This section searches 9 sheets that contain oxygen for an ionisation energy of 5.574 eV, within 0.080 eV. Each candidate is calculated in turn with HSE06@PBE in GPAW 26.7.0. The structures used here come from an earlier relaxation with r2SCAN+rVV10. The band gap of each candidate is known from earlier calculations. The table lists these values.

\begin{tabular}{lrr}
\hline
candidate & form & band gap (eV) \\
\hline
HfSnO3 & 2 layers & 3.3 \\
SnPbO2 & 2 layers & 2.0 \\
B2O3 & single layer & 7.6 \\
MgH2O2 & 4 layers & 5.0 \\
SnPHO3 & 2 layers & 4.6 \\
GeO & 3 layers & 2.0 \\
CdH2O2 & 2 layers & 3.6 \\
Hg2MoO4 & 2 layers & 3.1 \\
NbSn2BiO6 & single layer & 3.9 \\
\hline
\end{tabular}

Among sheets that contain oxygen, a larger band gap mostly goes with a higher ionisation energy. The search uses this to pick candidates. A first calculation for NbSn2BiO6 yields an ionisation energy of 6.054 eV. The target is lower than this. A smaller band gap is needed. HfSnO3, with 3.3 eV, yields 5.483 eV. A straight line through the last two results puts the target at a band gap of about 3.4 eV. Among the remaining candidates, CdH2O2 comes nearest, at 3.6 eV. It gives 5.613 eV. At 5.613 eV, CdH2O2 is within the tolerance. The search stops here.